**Tuning the density of AlIn2AsP2 (P3m1) through the pressure**

We searched for the pressure that gave AlIn2AsP2 (P3m1) a density of 4.352 g/cm³, within 0.007 g/cm³. The calculations used PBE in VASP. We could run the calculations at 0, 0.5, 1 and 2 GPa and at no other settings.

First we tried 0 GPa. That gave 4.282 g/cm³. We had a value that was too low. The physics was clear: pressure raises the density. So 0.5 GPa came next. Its result was 4.316 g/cm³. We drew a straight line through the last two results. It hit the target near 1.03 GPa. We ran the closest setting, 1 GPa, and got 4.349 g/cm³. That fell within the tolerance. No further run was needed.